# Matching a target mean nearest-neighbour distance of Hf3TiN4 (P2_1/m) through adjustment of the biaxial strain in the (100) plane

At which biaxial strain in the (100) plane does the mean nearest-neighbour distance of Hf3TiN4 (P2_1/m) come to 2.159 Å, within a tolerance of 0.004 Å? Calculations with PBEsol, carried out in VASP 6.6.1, are used to answer this. Runs were possible at -2.4, -1.2, 0, +1.2 and +2.4 % only, and the discussion below is confined to these settings.

The search begins at +1.2 %, where the result is 2.195 Å. At -1.2 %, the calculation gives 2.161 Å. This setting was selected because the preceding value was too high and because stretching a crystal usually moves its atoms apart. With this result, the target of 2.159 Å is met within the tolerance, and the search concludes after two runs.